**The biaxial strain in the (0001) plane at which SnS2 (R-3m) reaches a target minimum direct gap**

At which biaxial strain in the (0001) plane does the minimum direct gap of SnS2 (R-3m) reach 0.988 eV, within 0.040 eV? This is answered by calculations with rev-vdW-DF2 in CP2K 2026.2. Within this protocol, a run can be made at each of -1.6, -0.8, 0, +0.8 and +1.6 %, and at no setting outside this list.

We begin at 0 %, which yields 1.091 eV.

Since the result is too high and the direction of change is not yet known, a second setting, +0.8 %, is tested. It gives 0.898 eV. Settings 0 % and +0.8 % are adjacent, and their results enclose the target of 0.988 eV. Both miss it by more than the tolerance. The best available choice is +0.8 %, which gives 0.898 eV. A straight line between the two points crosses the target near +0.43 %.